The aim was a volume per atom of 14.544 Å³ for Ni3Pt3Sn2 (P-4m2), to within 0.007 Å³, by adjusting the strain along [110] under uniaxial stress. The calculations used PET-MAD-S 1.6 in UPET. The available settings are limited to -2.4, -1.6, -0.8 and 0 %, so the answer has to be taken from among these.

At 0 %, the calculation gives 14.585 Å³.

At this point the result is too high. It is known that stretching a crystal usually gives it more volume, so the search moves to −1.6 %. This gives 14.497 Å³.

Linearly, the target would be reached at about −0.75 %. The nearest setting available is −0.8 %, and it yields 14.541 Å³.

The result is within the tolerance, which ends the search after three runs.